## Selecting from crystals of space group P-6m2 by elastic constant C13

Question: which of 12 crystals of space group P-6m2 has an elastic constant C13 of 82.6 GPa, within 4.0 GPa? The elastic constant C13 is calculated for one candidate at a time with PET-MAD-S 1.6 in UPET.

Earlier calculations give the following volume per atom for the candidates.

| candidate | volume per atom (Å³) |
|---|---|
| K4PCl | 31.3 |
| La2SnS2N2 | 20.5 |
| ZrHf3Nb4N8 | 11.1 |
| NbVPC | 12.4 |
| Ta2Nb3C5 | 11.7 |
| RuMoGe | 14.6 |
| MgCdSe2 | 26.1 |
| Ba2Ag2SeC | 25.6 |
| GaIr2Sb | 17.9 |
| Y2TlAs3 | 25.5 |
| K6SeC | 34.1 |
| CaLiY6 | 32.6 |

Guide for the search: in crystals of space group P-6m2, earlier results pair a larger volume per atom mostly with a lower elastic constant C13.

Starting with La2SnS2N2, the elastic constant C13 comes out as 36.5 GPa. Being below the target, this result points to a crystal with a smaller volume per atom. Ta2Nb3C5, whose volume per atom is 11.7 Å³, gives 102.5 GPa. A linear estimate through the last two points gives a volume per atom of about 14.4 Å³. Candidate RuMoGe (14.6 Å³) is nearest and gives 79.2 GPa. This crystal is the one sought. Search complete.